The goal is a mean nearest-neighbour distance of 2.5491 Å for In3CuAs2Se2 (P-4m2), within 0.0006 Å, by adjusting the strain along [110] under uniaxial stress. The runs below were done with PBEsol in Quantum ESPRESSO 7.5. The set of settings is fixed at -3, -1.5, 0, +1.5 and +3 %, and runs outside that set are not possible.

Starting at -1.5 %, the calculation gives 2.5390 Å. The value so far is too low. Since stretching a crystal usually moves its atoms apart, the next setting to try is 0 %, which gives 2.5415 Å. Fitting a straight line to the last two runs gives roughly +4.6 %. Taking the nearest available setting, +3 %, the result is 2.5492 Å. So +3 % does the job, giving 2.5492 Å. That took three runs altogether.